The density of states near the Fermi level of crystals of space group F-43m and the search for a given value

Which of 12 crystals of space group F-43m has a density of states near the Fermi level of 0.42 states/eV per atom, within 0.03 states/eV per atom? To find out, I calculated the density of states near the Fermi level of the candidates one at a time with WC in Quantum ESPRESSO. As a starting point, here are the volumes per atom of the candidates from earlier calculations.

| candidate | volume per atom (Å³) |
|---|---|
| KGaHg2 | 24.74 |
| AlCoCuIr | 12.28 |
| Li2InAg | 17.14 |
| MnCoRuSi | 11.81 |
| CuAgPdSb | 16.47 |
| LiMgAgSn | 18.53 |
| Li2InPd | 15.79 |
| LiMgPtSn | 16.72 |
| AlCuAgPd | 14.11 |
| Li2InNi | 14.40 |
| AlCoAgIr | 13.77 |
| Li2InPt | 15.64 |

The search was guided by a trend seen in earlier results for crystals of space group F-43m, namely that a larger volume per atom mostly comes with a lower density of states near the Fermi level.

1. The first candidate was AlCoAgIr, for which the density of states near the Fermi level came out as 1.05 states/eV per atom.
2. Since this exceeds the target, I turned to a crystal with a larger volume per atom, namely KGaHg2 (24.74 Å³), and obtained 0.43 states/eV per atom.

This is the crystal I was looking for, so the search ends here.